### Finding the biaxial strain in the (001) plane that gives AuTe2I (Pmma) a chosen in-plane stress

This search looks for the biaxial strain in the (001) plane that gives AuTe2I (Pmma) an in-plane stress of 1.47 GPa, to within 0.10 GPa. Each run is a PET-OMat-S calculation in UPET. Calculations are available only at -2.4, -1.2, +1.2 and +2.4 %.

The search starts at -2.4 %. This gives -1.38 GPa. So far the value was too low. The search moved to -1.2 % because more stretching needs more tensile stress. This run gave -0.71 GPa. By a linear estimate, the target lies at about +2.7 %. The run is made at +2.4 %, the nearest possible setting. It yields 1.42 GPa. With 1.42 GPa at +2.4 %, the target is met. The search used three runs.